Among 9 crystals that contain potassium, I looked for one with a mean nearest-neighbour distance of 2.8690 Å, give or take 0.0500 Å. Each candidate was calculated separately with LDA in Quantum ESPRESSO.

For each candidate, the mean atomic mass is already available:

```
candidate          mean atomic mass (u)
K3Sb (Fm-3m)                       59.8
KAuTe (P6_3/mmc)                  121.2
K5AuAsP (P6_3mc)                   62.3
K2AlInTe4 (I-42m)                  91.3
KNbCuN2 (P-4m2)                    44.7
KMo3S3 (P6_3/m)                    60.4
KYS2 (R-3m)                        48.0
Cs3KCl4 (Im-3m)                    72.5
KScO2 (R-3m)                       29.0
```

What helps here is that, in earlier results for crystals that contain potassium, a higher mean atomic mass has mostly come with a larger mean nearest-neighbour distance. So the mean atomic mass can guide which one to check.

I started with KScO2, which gives 2.2486 Å. Since the result is below the target, I picked a crystal with a higher mean atomic mass, K5AuAsP with 62.3 u, and got 2.8790 Å. This crystal fits 2.8690 Å, which means the search is over after two runs.